This search concerns 8 crystals that contain silicon, of which one with an elastic constant C33 within 10.00 GPa of 57.62 GPa is to be found. Each candidate is evaluated separately in CP2K 2026.2 with PBE+D3(BJ). For each candidate, the mean nearest-neighbour distance has been obtained in earlier calculations. These values are listed here.

```
candidate  structure  mean nearest-neighbour distance (Å)
CaIn2Si2        P4mm                                 2.78
BaAlSi         P-6m2                                 2.83
SiGe9          I-4m2                                 2.46
ZnSiN2           R3m                                 1.78
BaSi2         P6/mmm                                 2.72
Ba3Si       P6_3/mcm                                 3.22
ZnSiN2          P3m1                                 1.78
Ba3Si2      P4_32_12                                 3.00
```

The choice of candidates is guided by earlier results for crystals that contain silicon, in which a larger mean nearest-neighbour distance mostly goes with a lower elastic constant C33.

SiGe9 was calculated first and yielded 111.69 GPa. To bring the value down, the search moved to a larger mean nearest-neighbour distance: BaSi2, with 2.72 Å, gave 100.68 GPa. Since the value was above the target, BaAlSi was tried next, with a larger mean nearest-neighbour distance of 2.83 Å. The result was 79.36 GPa. A straight line through the last two results put the target at a mean nearest-neighbour distance of about 2.94 Å. Of the remaining candidates, Ba3Si2 came nearest (3.00 Å) and gave 62.72 GPa. The result lies within the tolerance, and the crystal is taken as the one that was looked for.